## A crystal with a specified estimated Vickers hardness from among crystals that contain phosphorus

Calculations with SevenNet at the SevenNet-l3i5 level were carried out candidate by candidate to find which of 14 crystals that contain phosphorus has an estimated Vickers hardness of 5.64 GPa within 0.09 GPa. The bulk modulus of each candidate is known from earlier calculations and is listed in the following table.

| candidate | bulk modulus (GPa) |
|---|---|
| Ga5SbAs3P (R3m) | 60.2 |
| In2AsP (Pm) | 52.0 |
| In7SbAs2P4 (Cm) | 50.3 |
| Al4GaSb3P2 (R3m) | 55.1 |
| Al5AsP4 (R3m) | 82.8 |
| AlGa4AsP4 (R3m) | 71.5 |
| Al4As3P (Pmm2) | 72.0 |
| AlIn3As3P (Amm2) | 56.3 |
| Al6As5P (P3m1) | 68.5 |
| Ga7SbAs2P4 (Cm) | 64.2 |
| B4P3N (P-43m) | 157.9 |
| AlIn4P5 (R3m) | 63.4 |
| In6As4PN (Pmm2) | 51.9 |
| Al2GaInSbP3 (P1) | 61.5 |

For crystals that contain phosphorus, earlier results indicate that the estimated Vickers hardness is mostly higher where the bulk modulus is higher. We use this to guide the choice.

A first calculation for In6As4PN gives 3.70 GPa.

As the result is too low, AlIn4P5 was taken next because of its higher bulk modulus, 63.4 GPa, and it gives 5.63 GPa.

This matches the target of 5.64 GPa within the tolerance, so this crystal is the one in question.